**Targeting a given electron affinity within films with (11-20) faces**

Among 10 films with (11-20) faces, we seek one whose electron affinity is 4.47 eV within 0.05 eV, calculating candidates one by one with PBE in Quantum ESPRESSO 7.5. Earlier calculations give the band gap of each candidate, listed in the table below.

| candidate | crystal structure | film | band gap (eV) |
|---|---|---|---|
| HfAl2CdO6(11-20) | P-3m1 | 5.1 Å | 2.42 |
| Li2ZnCdP2(11-20) | R3m | 4.2 Å | 1.41 |
| HgCdTe2(11-20) | P3m1 | 4.7 Å | 1.84 |
| AlInSbAs(11-20) | R3m | 8.7 Å | 0.92 |
| LiBC(11-20) | P6_3/mmc | 4.1 Å | 0.26 |
| AlBAs2(11-20) | R3m | 9.3 Å | 0.43 |
| ZnCdTe2(11-20) | P3m1 | 6.8 Å | 1.87 |
| GaAlN2(11-20) | P3m1 | 7.9 Å | 2.06 |
| Al2PN(11-20) | R3m | 3.5 Å | 2.62 |
| AlGaIn2Sb4(11-20) | R3m | 6.8 Å | 0.24 |

Among films with (11-20) faces, a larger band gap mostly goes with a smaller electron affinity, according to earlier results. The search uses this trend to pick the next candidate.

For LiBC(11-20), the first candidate, the result is 3.52 eV. This is too low, so a crystal with a smaller band gap is next: AlGaIn2Sb4(11-20), with 0.24 eV. It gives 4.46 eV. After two runs, AlGaIn2Sb4(11-20) gives 4.46 eV and meets the target.